# A search among elemental crystals for a prescribed Young's modulus

The question addressed here is which of 9 elemental crystals has a Young's modulus of 110.1 GPa, within 20.0 GPa. The Young's modulus is calculated with PBEsol in the unnamed code, one candidate at a time.

The table below gives, for each candidate, the volume per atom from earlier calculations.

\begin{tabular}{lrr}
\hline
candidate & structure & volume per atom (Å³) \\
\hline
Re & hcp & 14.6 \\
Ca & fcc & 40.6 \\
Ge & diamond & 22.9 \\
Y & hcp & 31.4 \\
Gd & hcp & 31.3 \\
Na & I4/mmm & 36.3 \\
Sr & bcc & 51.2 \\
Ir & fcc & 14.1 \\
Ti & hcp & 16.7 \\
\hline
\end{tabular}

Among elemental crystals, a larger volume per atom has mostly gone with a lower Young's modulus in earlier results, and the search makes use of this.

For Sr, the first candidate, the calculated Young's modulus is 18.2 GPa.

The result lies below the target. Moving to a smaller volume per atom, the next candidate is Na, at 36.3 Å³, and it gives 7.5 GPa.

Contrary to expectation from the rule of thumb, the result for Na moved away from the target. The volume per atom is thus only a partial guide, and the search goes on. With the value too low, Gd is chosen next for its smaller volume per atom of 31.3 Å³. Its result is 58.3 GPa.

A straight line through the last two results puts the target at a volume per atom of about 26.2 Å³. Of the remaining candidates, Ge comes nearest (22.9 Å³), and it gives 115.7 GPa.

This crystal is the one looked for, and no further candidates need to be examined.